The search covers 11 crystals of space group P1 and seeks a band gap of 4.43 eV, within 0.10 eV. The band gap of each candidate is calculated separately with HSE06 in the unnamed code.

The following table reports the volume per atom of each candidate from earlier calculations.

```
candidate       volume per atom (Å³)
ZnCu2GeTeSe3                   23.43
ZnGa2CdCu2S6                   20.15
GaInAg2TeSe3                   28.08
Al5GaIn2Sb4As4                 28.00
ZnBeTeSe                       22.78
Sr4Ca2Li3Pt3                   31.57
Ti3GeN4O2                      15.75
TiGe3N4O2                      14.62
Ge3Se5O                        25.70
ZnCu2GeTe3Se                   26.11
In4Cu4TeSe3S4                  23.82
```

For crystals of space group P1, earlier results indicate that the volume per atom and the band gap mostly move in opposite directions: a larger volume per atom tends to accompany a smaller value of band gap. The choice of candidates follows this.

1. The calculation for ZnCu2GeTe3Se, taken first, yields 0.78 eV.
2. Too low a value calls for a smaller volume per atom, so TiGe3N4O2 (14.62 Å³) follows. It gives 4.43 eV.

This crystal matches the target 4.43 eV, so the search stops here after two runs.